**Setting the mean nearest-neighbour distance of AlGa2BAs4 (Pm) by varying the pressure**

We determine the pressure at which AlGa2BAs4 (Pm) has a mean nearest-neighbour distance of 2.2480 Å. The tolerance is 0.0020 Å. Calculations use PET-OMat-S as implemented in UPET 0.3.1. Calculations are available only at 0, 1.5, 3 and 6 GPa.

At 0 GPa, the first calculation yields 2.2981 Å. The result to date is too high. The next step follows from the fact that pressure usually brings the atoms closer together. Setting 1.5 GPa gives 2.2843 Å.

Fitting a straight line to the last two points gives roughly 5.4 GPa. The nearest setting we can use is 6 GPa. It returns 2.2492 Å. The search is complete after three runs, as this result lies within the tolerance.